To find which of 11 films with (010) faces came to an ionisation energy of 5.70 eV, within 0.09 eV, candidates were calculated singly in GPAW with PBE0@PBE. The crystal structures had been relaxed with r2SCAN before these calculations. Earlier calculations had given the band gap for each candidate, listed in the table below.

| candidate | crystal structure | film | band gap (eV) |
|---|---|---|---|
| KClO3(010) | P2_1/m | 5.6 Å | 7.7 |
| TlAgSe(010) | Pnma | 6.9 Å | 2.3 |
| ZnCd2Te2Se(010) | Imm2 | 4.4 Å | 3.0 |
| In2O3(010) | Pbcn | 5.5 Å | 2.7 |
| Cd4PbS5(010) | C2/m | 3.9 Å | 3.5 |
| AlGa4InN6(010) | Cm | 14.7 Å | 3.6 |
| AlGaIn2P4(010) | Cm | 10.1 Å | 2.4 |
| AlIn2AsP2(010) | Cm | 4.1 Å | 3.3 |
| Zn2BeSeS2(010) | Imm2 | 11.1 Å | 4.4 |
| Al3As2P(010) | Imm2 | 11.9 Å | 2.4 |
| Pb3Se2S(010) | Immm | 12.1 Å | 2.4 |

Earlier results for films with (010) faces showed that those with a larger band gap mostly had a higher ionisation energy, and this guided the choice of candidates.

First, Zn2BeSeS2(010) was taken, giving an ionisation energy of 6.90 eV. A candidate with a smaller band gap was needed because the result was too high. AlGaIn2P4(010), with 2.4 eV, gave 6.13 eV. The value lay above the target, so TlAgSe(010), with a smaller band gap (2.3 eV), followed. It gave 5.76 eV. This was the crystal sought, and the search ended after three runs.